Goal: find which of 11 crystals that contain magnesium comes to a density of 4.17 g/cm³, within 0.08 g/cm³. I ran BLYP+D3 in SIESTA, one candidate after another. For each candidate the mean atomic mass is already known and given here.

| candidate | structure | mean atomic mass (u) |
|---|---|---|
| MgS | P6_3mc | 28.2 |
| Mg2Zn2SeS3 | P3m1 | 44.3 |
| Mg3ZnS2O2 | Cmmm | 29.3 |
| MgZnSe2 | Pca2_1 | 61.9 |
| MgCdCl4 | C2/m | 46.4 |
| Mg2Zn3Cd2O7 | R3m | 41.5 |
| Mg3ZnS4 | Cmmm | 33.3 |
| MgHg5S6 | P3m1 | 101.6 |
| NaLaMg4Sb4 | P2/m | 74.6 |
| Mg2PbTe2Se | Imm2 | 98.3 |
| Rb2Mg2I3Br3 | P-6m2 | 84.0 |

For crystals that contain magnesium, earlier results point to a pattern: a higher mean atomic mass usually comes with a higher density. That is what I went by here.

I started with MgS, which gives 2.03 g/cm³. Since the result is below the target, I picked NaLaMg4Sb4, with a higher mean atomic mass of 74.6 u. Its result is 4.30 g/cm³. To bring the value down I chose MgZnSe2, with a lower mean atomic mass (61.9 u). It gives 4.15 g/cm³. This is the crystal I was looking for, so the search ends here.